Selecting among crystals that contain tin by band gap

We search 12 crystals that contain tin for one with a band gap of 4.971 eV. A deviation of up to 0.200 eV is accepted. Each candidate is calculated in turn with HSE06 in VASP. The geometries come from an earlier relaxation with PBE, a separate method.

Before the search, the mean atomic mass is known for all candidates. Here are the values.

| candidate | structure | mean atomic mass (u) |
|---|---|---|
| Cd2SnO4 | Pbam | 58 |
| LaTaSn2O6 | C2/m | 65 |
| Ti2SnPbO6 | R-3 | 52 |
| HfSi2SnO8 | Pmmm | 40 |
| SnSe | NiAs type | 99 |
| Li2SnF6 | P-31m | 27 |
| Si2SnO6 | C222 | 30 |
| K2SnCl6 | P4/mnc | 46 |
| Sn3Sb4 | P6_3/m | 120 |
| Sr6SnPbO2 | Fm-3m | 88 |
| Si3Ge7Sn2 | P3m1 | 69 |
| GeSnTeSe | P1 | 99 |

For crystals that contain tin, earlier results link mean atomic mass and band gap. When the mean atomic mass is higher, the band gap is mostly smaller. This guides the search.

HfSi2SnO8 is the first candidate. It gives a band gap of 3.481 eV.

Since the result is too low, the next candidate has a lower mean atomic mass. It is Li2SnF6, whose mean atomic mass is 27 u. The calculation gives 7.354 eV.

A linear estimate suggests a mean atomic mass of about 35 u. No remaining candidate is closer to this than Si2SnO6, at 30 u. The calculation gives 5.005 eV.

This is within the tolerance of the target. This crystal is the one we were looking for.